We search 11 crystals of space group P-62m for a longitudinal speed of sound of 3.498 km/s, within 0.100 km/s, calculating one candidate at a time with PET-OMat-S in UPET.

Each candidate has already had its mean nearest-neighbour distance calculated, and these earlier results are summarised below.

```
candidate    mean nearest-neighbour distance (Å)
TiCrB                                     2.2862
Hf3Co3SiGe2                               2.5235
GaPd2                                     2.6173
ThCoPb                                    2.8991
VCoSi                                     2.3605
NbRuB                                     2.3675
Ti3Co3SiGe2                               2.4461
NbMoSi                                    2.5760
Zr3Co3SiGe2                               2.5414
Hf3As2S3                                  2.5859
Zr6TeSe5                                  2.7550
```

To decide which candidate to try, we rely on earlier results for crystals of space group P-62m, in which those with a larger mean nearest-neighbour distance mostly have a lower longitudinal speed of sound. We start with Hf3Co3SiGe2 and obtain a longitudinal speed of sound of 5.033 km/s. The value is too high. A larger mean nearest-neighbour distance should help, so we take Zr6TeSe5, whose mean nearest-neighbour distance is 2.7550 Å, and obtain 5.457 km/s. This goes against the rule of thumb, since Zr6TeSe5 lands further from the target. Other things than the mean nearest-neighbour distance matter too, and the search carries on. Since the result is above the target, we turn to a crystal with a larger mean nearest-neighbour distance, namely ThCoPb (2.8991 Å). It gives 3.534 km/s. The search is thus finished after three runs, since this crystal is the one we set out to find.